## Screening crystals that contain gold for a target mean nearest-neighbour distance

Here we search 12 crystals that contain gold for a mean nearest-neighbour distance of 2.962 Å, allowing 0.030 Å either way. Every calculation is a PBE run in the unnamed plane-wave code, made for one candidate before moving on. The table lists the candidates together with their mean atomic masses, which are already known.

```
candidate    structure  mean atomic mass (u)
AuSn         NiAs type                   158
Sc2Ta2AgAu          Cm                   126
Sc2Nb2AgAu          Cm                    97
Sr4Au3PtAs4   P6_3/mmc                   120
Nb3Au            Pm-3n                   119
ScGaAu2O4        P-3m1                    72
AuPdSn8           C222                   125
Cu5Au             P2/m                    86
InAg2AuO2       P2_1/m                    93
TiZn2Ni2Au        P4mm                    82
ZrAu2           I4/mmm                   162
NdAl4AuGe2        R-3m                    74
```

Earlier results for crystals that contain gold show that those with a higher mean atomic mass mostly have a larger mean nearest-neighbour distance. We use this to guide the choice.

Starting with AuPdSn8, the calculation gives 2.842 Å.

To bring the value up, we move to Sc2Ta2AgAu, whose mean atomic mass of 126 u is higher. Its result is 2.951 Å.

So this is the crystal we were seeking, and no further candidates need be examined.